Selecting crystals that contain germanium by band gap

The target is a band gap of 4.6 eV, within 0.1 eV, among 14 crystals that contain germanium. Each candidate is calculated in turn with PW91, using SIESTA. The crystal structures had been relaxed with PBEsol before these calculations. The mean atomic mass of each candidate is already known:

```
candidate            mean atomic mass (u)
Ge3Sn3N8 (P-6)                         49
Ni8Si3Ge (Pm)                          52
Si3GeSn2 (Imm2)                        66
Ni2Ge (P6_3/mmc)                       63
Mn6ZnGeC2 (P4/mmm)                     49
TlAgGe2O6 (R-3)                        55
Si2GeO6 (C222)                         25
La2HgGeO6 (P4/mmm)                     65
ZrNi6Si3Ge3 (P-6m2)                    57
GeSn3O8 (Cmmm)                         46
Si7Ge (Cm)                             34
In2SiGeO7 (Cm)                         40
Si21GeSn2 (Cm)                         37
GeFe2O4 (spinel)                       35
```

In earlier results for crystals that contain germanium, crystals whose mean atomic mass is higher mostly had a smaller band gap. The search follows this rule within the family.

A first calculation, for TlAgGe2O6, yields 0.5 eV. With the result too low, Si7Ge is chosen for its lower mean atomic mass of 34 u. It returns 0.4 eV. Contrary to the rule of thumb, Si7Ge lands further from the target. Other factors besides mean atomic mass play a part. Since the result falls short of the target, Si2GeO6 follows, its mean atomic mass being lower at 25 u. The result is 4.6 eV. That value meets the target of 4.6 eV, so this crystal is the one looked for.